This brief records a search for the pressure that brings the lattice parameter a of BaSe (rock salt) to 6.61 Å, to within 0.01 Å, using PBE as implemented in GPAW. Calculations are available only at the following settings: 0, 0.5, 1 and 1.5 GPa.

The search begins at 0 GPa, which gives 6.67 Å.

At this stage the result is too high. It is known that pressure usually shortens the lattice parameters. The search therefore moves to 1 GPa, where the value is 6.61 Å.

With this result inside the tolerance, the search stops.